**Finding the biaxial strain in the (001) plane that gives GaP (zinc blende) a target bulk modulus**

We want to find the biaxial strain in the (001) plane at which GaP (zinc blende) has a bulk modulus of 81.40 GPa, to within 0.60 GPa, using PBEsol in Quantum ESPRESSO. The settings open to us are -1.5, -0.75, 0, +0.75 and +1.5 %, and no runs are possible in between.

At -1.5 %, the first calculation yields 91.18 GPa.

Since the extreme setting we began with gave a value that was too high, the search could only proceed in one direction. Running -0.75 % next gave 87.88 GPa.

The linear estimate from the last two runs is about +0.72 %. The closest setting we can use is +0.75 %, which yields 81.57 GPa.

The result is within the tolerance, which completes the search after three runs.